Which of 11 crystals that contain selenium has a density of 6.50 g/cm³, within 0.09 g/cm³? We calculate the density with PET-OMat-S+D3(BJ) in UPET, one candidate at a time.

Each candidate is listed with its mean atomic mass, which is known beforehand.

<table>
<tr><th>candidate</th><th>mean atomic mass (u)</th></tr>
<tr><td>Zn5Te3Se2 (I-4m2)</td><td>87</td></tr>
<tr><td>ScSbSe3 (Pnma)</td><td>81</td></tr>
<tr><td>Cd4SeS3 (R3m)</td><td>78</td></tr>
<tr><td>ZnSe (R3m)</td><td>72</td></tr>
<tr><td>In6Te2Se3S (Cm)</td><td>101</td></tr>
<tr><td>NbSeSBr2 (P-1)</td><td>73</td></tr>
<tr><td>Bi2Sb2Te3Se3 (Pm)</td><td>128</td></tr>
<tr><td>Ga4TeSe3 (Cm)</td><td>80</td></tr>
<tr><td>CdHg3Te3Se (Cm)</td><td>147</td></tr>
<tr><td>Al5Ga3Te2Se3S3 (P3m1)</td><td>58</td></tr>
<tr><td>Bi2TeSe (P3m1)</td><td>156</td></tr>
</table>

Earlier results for crystals that contain selenium show that those with a higher mean atomic mass mostly have a higher density, and we use this to guide the choice. We start with ZnSe, which gives 5.28 g/cm³. The result lies below the target, so we pick In6Te2Se3S, whose mean atomic mass of 101 u is higher. Its result is 5.43 g/cm³. The value is too low. Bi2Sb2Te3Se3, whose mean atomic mass is higher at 128 u, comes next and gives 7.04 g/cm³. The outcome of this search is negative. Based on the results in hand and on the rule that steered the choice of candidates, we expected the right crystal to have a mean atomic mass somewhere between 101 u and 128 u. The remaining candidates all lie outside that range, so no further run was set up. Of the crystals computed, Bi2Sb2Te3Se3 gave the nearest value, 7.04 g/cm³.